Using r2SCAN+D3(BJ) as run in the unnamed code, calculations are performed for H4SeCN2 (Pmc2_1) at several values of the pressure until its minimum direct gap lies within 0.01 eV of 3.04 eV. For this question, the available settings are 0, 1, 2 and 3 GPa. Runs at any setting in between cannot be made.

The initial run is made at 0 GPa and gives 3.22 eV. With the first run at an extreme setting and its value too high, all remaining choices lay on one side. Of these, 1 GPa was taken next. Its result was 3.15 eV. By a linear estimate from the two most recent runs, the target lies at about 2.6 GPa. The calculation at the nearest available setting, 3 GPa, gives 3.04 eV. The value now agrees with the target of 3.04 eV within the tolerance, and the search is complete after three runs.